In this part I wanted to find out at which biaxial strain in the (11-20) plane the strain normal to the plane of Hf3Ru3As2P (P-6) reaches 2.75 %, within 0.30 %. To answer this I ran calculations with PBEsol in GPAW. Runs were possible only at -3, -1.5, +1.5 and +3 %, so I had to choose from these values.

At +1.5 %, where I began, the value came out as -1.24 %. The value so far was too low. Since a crystal that is stretched in a plane usually gets thinner across it, I moved to -3 %, which gave 2.94 %. The result is within the tolerance, which ended the search after two runs.